The goal is a substitution energy of 1.60 eV, within 0.20 eV, among 12 phosphorus-doped crystals. The candidates are calculated one by one with r2SCAN in VASP. The table below collects the change in volume per atom for every candidate, taken from earlier calculations.

| candidate | crystal structure | defect | change in volume (%) |
|---|---|---|---|
| Cd3Hg3Te4S2 | Pm | P-doped, cell of 24 atoms | -3.17 |
| TaNbC2 | R-3m | P-doped, cell of 28 atoms | 3.36 |
| LiC | Immm | P-doped, cell of 32 atoms | 3.50 |
| Si7Sn | P-43m | P-doped, cell of 32 atoms | -0.71 |
| HgS | zinc blende | P-doped, cell of 32 atoms | -0.37 |
| Si4SnC5 | Cm | P-doped, cell of 30 atoms | 3.75 |
| Si11Sn | P3m1 | P-doped, cell of 48 atoms | -0.52 |
| SrCaO2 | R-3m | P-doped, cell of 28 atoms | 5.33 |
| ScTaN2 | P6_3/mmc | P-doped, cell of 32 atoms | 3.49 |
| Ti3Sb | Pm-3n | P-doped, cell of 32 atoms | -1.92 |
| Sn2Pb2SeS3 | R3m | P-doped, cell of 32 atoms | -1.83 |
| NbSiC2 | P6_3mc | P-doped, cell of 32 atoms | 2.94 |

To pick candidates, we rely on what earlier results for phosphorus-doped crystals show: those with a larger change in volume per atom mostly also have a higher substitution energy.

The search begins with P-doped Si11Sn, at 0.30 eV. Because the result is too low, we choose P-doped NbSiC2 next, whose change in volume per atom of 2.94 % is larger. Its value is -0.16 eV. The value for P-doped NbSiC2 moved against the expected direction, so the change in volume per atom is not all that counts here. We proceed with the remaining candidates. Because the result is too low, we choose P-doped SrCaO2 next, whose change in volume per atom of 5.33 % is larger. Its value is 6.80 eV. A linear estimate based on the last two results points to a change in volume per atom of about 3.54 %. Among the candidates still open, P-doped LiC (3.50 %) is nearest, giving 1.67 eV. For P-doped LiC we obtain 1.67 eV, close enough to 1.60 eV, and the search stops after four runs.